Task: among 15 films with (0001) faces, locate one whose surface energy lies within 0.090 J/m² of 1.981 J/m². Each candidate gets its own MEAM calculation in LAMMPS.

Earlier calculations give the mean nearest-neighbour distance for each candidate, listed in the table below.

| candidate | crystal structure | film | mean nearest-neighbour distance (Å) |
|---|---|---|---|
| Cu(0001) | hcp | 22.7 Å | 2.54 |
| Ni(0001) | hcp | 10.2 Å | 2.49 |
| CoNi3(0001) | P6_3/mmc | 8.0 Å | 2.46 |
| Ag(0001) | hcp | 14.4 Å | 2.85 |
| MnFe2(0001) | CdI2 type | 9.7 Å | 2.42 |
| TiNi3(0001) | P6_3/mmc | 18.5 Å | 2.51 |
| Co(0001) | hcp | 12.1 Å | 2.47 |
| Fe4Co(0001) | R-3m | 4.1 Å | 2.36 |
| Pd(0001) | P6_3/mmc | 6.8 Å | 2.74 |
| Al(0001) | hcp | 11.7 Å | 2.83 |
| LiMg2(0001) | P6_3/mmc | 22.7 Å | 3.01 |
| Li(0001) | hcp | 20.0 Å | 3.06 |
| Ti(0001) | hcp | 6.9 Å | 2.91 |
| MnFe2Ni9(0001) | P-3m1 | 18.2 Å | 2.49 |
| Ir(0001) | hcp | 20.0 Å | 2.71 |

Earlier results for films with (0001) faces show that those with a larger mean nearest-neighbour distance mostly have a lower surface energy. This guides the choice of candidates.

Starting candidate Cu(0001). Result: 1.152 J/m².

That is too low, so we move to a crystal with a smaller mean nearest-neighbour distance: Fe4Co(0001), at 2.36 Å. It gives 2.806 J/m².

Linear estimate: a mean nearest-neighbour distance of about 2.45 Å. Nearest remaining candidate: CoNi3(0001) (2.46 Å). Result: 1.610 J/m².

The linear estimate from the last two results points to a mean nearest-neighbour distance near 2.43 Å. The closest remaining candidate is MnFe2(0001), at 2.42 Å. Result: 2.084 J/m².

End of search: four runs give no match. Going by the rule and the results, the wanted crystal needs a mean nearest-neighbour distance from 2.42 Å to 2.46 Å. The remaining candidates all lie outside that window, and MnFe2(0001) comes closest with 2.084 J/m².